# Finding the biaxial strain in the (0001) plane at which Al3GaAs3P (R3m) reaches a target mean nearest-neighbour distance

For Al3GaAs3P (R3m), which biaxial strain in the (0001) plane brings the mean nearest-neighbour distance to 2.4554 Å? We accept a result within 0.0020 Å. Calculations are done with PBE, using VASP. The available settings are -2, -1, 0, +1 and +2 %. No other values can be run.

First run: 0 %. Result: 2.4437 Å. So far the value is too low. Physics helps here: stretching a crystal usually moves its atoms apart. The next run therefore uses +2 % and gives 2.4600 Å. The last two runs define a straight line. It meets the target at roughly +1.4 %. At +1 %, the nearest setting, we get 2.4551 Å. The result lies within the tolerance, so the search is over.